This brief looks among 10 crystals of space group Immm for one with a minimum direct gap of 1.17 eV, with a tolerance of 0.08 eV. Runs use PBEsol in SIESTA 5.4.2, one candidate at a time. The crystal structures were relaxed beforehand with PBE.

The mean atomic mass is already known for each candidate, as listed below.

| candidate | mean atomic mass (u) |
|---|---|
| YAl2N3 | 30.8 |
| Ca2ZnO3 | 32.3 |
| YIn2N3 | 60.1 |
| ZrHf2Si4SnO16 | 39.0 |
| HfSn3O8 | 55.2 |
| Sc2GaN3 | 33.6 |
| Mg2CdO3 | 34.8 |
| SiGeSn2O8 | 38.8 |
| Mg2HgO3 | 49.5 |
| Mg2ZnO3 | 27.0 |

Within crystals of space group Immm, earlier results link a higher mean atomic mass to a smaller minimum direct gap in most cases. I let this steer the search. I start with YAl2N3, which gives 1.92 eV. Too high. I pick ZrHf2Si4SnO16, with a higher mean atomic mass of 39.0 u, and get 1.87 eV. The result is above the target. Next is HfSn3O8, whose mean atomic mass is higher at 55.2 u. It gives 1.20 eV. That puts it within the tolerance of the target, so this is the crystal sought, found after three runs.